Biaxial strain in the (0001) plane required for a target birefringence in BaO (NiAs type)

For BaO (NiAs type), runs with PBE in VASP were used to locate the biaxial strain in the (0001) plane that gives a birefringence of 0.048 ± 0.001. Calculations are available only at the following settings: -1, -0.5, 0, +0.5 and +1 %.

At -0.5 %, the initial calculation yields 0.062. The result lies above the target. To establish the direction, a second calculation is performed at -1 %, which yields 0.067. A linear estimate from the last two results places the target near +0.90 %. The closest setting, +1 %, gives 0.048. With this result the target of 0.048 is met within the tolerance, and the search ends.

A complete list of the runs described above follows, arranged in the order of execution.

```
strain (%)  birefringence, extraordinary less ordinary index
-0.5                                                   0.062
-1                                                     0.067
1                                                      0.048
```